For Ga3AlAs4 (Cm), at which share of As replaced by Se does the lattice parameter b come to 4.0016 Å within 0.0070 Å? This is settled by r2SCAN calculations in VASP. The set-up allows 0, 6.25, 12.5 and 25 % only, so any answer has to come from one of these.

At 25 % the calculation returns 4.2135 Å.

Value too high on the first run, at the limit of the range. With only one side left to try, 6.25 % is the obvious next step. It returns 4.0167 Å.

Going the right way, though not yet far enough. At 0 % the result is 3.9987 Å.

This meets the target of 4.0016 Å to within the tolerance, and the search ends.